**Matching a wanted mean nearest-neighbour distance within crystals of space group C2/m**

Target: mean nearest-neighbour distance of 2.3070 Å ± 0.0300 Å among 13 crystals of space group C2/m. Candidates are calculated one by one with r2SCAN in VASP. The table lists the mean atomic mass, known beforehand, for each candidate.

| candidate | mean atomic mass (u) |
|---|---|
| V3MoS8 | 42 |
| Cs3P2BrCl8 | 59 |
| W6Mo | 171 |
| Cd8Se5S3 | 87 |
| Hf5S2N5 | 86 |
| TaNbAl6 | 54 |
| Sc2Ge2O7 | 32 |
| HfGe3O8 | 44 |
| ZnPb2O3 | 88 |
| In2Pd3Bi2 | 138 |
| ZrHf3Ti2N6 | 67 |
| Ti6CN5 | 31 |
| Ti4Ta3VC8 | 55 |

In earlier results for crystals of space group C2/m, mean atomic mass and mean nearest-neighbour distance mostly rise together: a higher mean atomic mass goes with a larger mean nearest-neighbour distance. The next candidate is chosen on that basis.

Starting with Cs3P2BrCl8: 2.6268 Å.

Above target. Next is Ti6CN5, with a lower mean atomic mass of 31 u: 2.1031 Å.

Linear estimate: target near mean atomic mass 42 u. V3MoS8, at 42 u, is closest among those left and gives 2.3252 Å.

This crystal meets the target within the tolerance. The search stops here.